Among 13 crystals of space group P-3m1 that contain oxygen, we look for a crystal whose electronic permittivity equals 4.017 within 0.100. Each candidate is calculated in turn with PBEsol in VASP 6.6.1. The table below lists the minimum direct gap of each candidate from earlier calculations.

```json
[
  {"candidate": "Ce2ZrO6", "minimum direct gap (eV)": 1.9},
  {"candidate": "Sr3ZrTi2O9", "minimum direct gap (eV)": 2.4},
  {"candidate": "ScInW2O8", "minimum direct gap (eV)": 3.2},
  {"candidate": "Li2ScInO4", "minimum direct gap (eV)": 2.4},
  {"candidate": "ScGaCu2O4", "minimum direct gap (eV)": 1.5},
  {"candidate": "YBiO3", "minimum direct gap (eV)": 2.3},
  {"candidate": "LaScAl2O6", "minimum direct gap (eV)": 3.9},
  {"candidate": "Ca3ZrTi2O9", "minimum direct gap (eV)": 2.4},
  {"candidate": "Ca2CdO3", "minimum direct gap (eV)": 2.7},
  {"candidate": "LaYO3", "minimum direct gap (eV)": 3.9},
  {"candidate": "K3NaS2O8", "minimum direct gap (eV)": 5.6},
  {"candidate": "Al2GaInO6", "minimum direct gap (eV)": 2.8},
  {"candidate": "BaLi2MgP2O8", "minimum direct gap (eV)": 5.0}
]
```

We rely on earlier results for crystals of space group P-3m1 that contain oxygen, in which a larger minimum direct gap mostly accompanies a lower electronic permittivity, to select among the candidates. The first candidate, ScGaCu2O4, gives 6.064. To bring the value down, we select ScInW2O8, whose minimum direct gap of 3.2 eV is larger, and obtain 3.692. The straight line through the last two results meets the target at a minimum direct gap of about 3.0 eV, so Al2GaInO6, with 2.8 eV, comes next. It gives 3.896. A linear estimate from the last two points suggests a minimum direct gap near 2.6 eV. The closest remaining candidate is Ca2CdO3, at 2.7 eV, giving 4.412. Search terminated without result. From the results so far and the search rule, the sought crystal should have a minimum direct gap between 2.7 eV and 2.8 eV. None of the untried candidates falls in this interval. Closest value obtained: 3.896, for Al2GaInO6.